## A target band gap among crystals of space group Cm that contain phosphorus

One at a time, 10 crystals of space group Cm that contain phosphorus are calculated with r2SCAN in GPAW 26.7.0 until one gives a band gap of 0.943 eV within 0.070 eV. Prior to these calculations, the geometries were relaxed using PBEsol. For every candidate, mean atomic mass is known in advance:

| candidate | mean atomic mass (u) |
|---|---|
| Ga4Sb3P | 84.39 |
| Al3Ga2InAs3P3 | 54.41 |
| GaAlP2 | 39.66 |
| Al6GaInAs2P6 | 42.63 |
| Al3GaIn2As3P3 | 58.17 |
| Al2GaIn2P5 | 50.82 |
| Ga3In2As3P2 | 72.55 |
| Ta2As3P | 102.94 |
| TaNb3As2P2 | 83.93 |
| AlGa4InAs2P4 | 57.87 |

Guided by earlier results for crystals of space group Cm that contain phosphorus, in which a higher mean atomic mass mostly accompanies a smaller band gap, the search picks candidates accordingly.

1. Starting with GaAlP2 yields 1.919 eV.
2. Next is Al3GaIn2As3P3, whose mean atomic mass of 58.17 u is higher. Its result is 1.774 eV.
3. A higher mean atomic mass is needed, and TaNb3As2P2 (83.93 u) is calculated next, returning 0.000 eV.
4. Following a straight line through the last two results points to a mean atomic mass of roughly 70.24 u. The nearest candidate, Ga3In2As3P2 with 72.55 u, gives 0.954 eV.

Since this agrees with the target of 0.943 eV, the search ends with this crystal.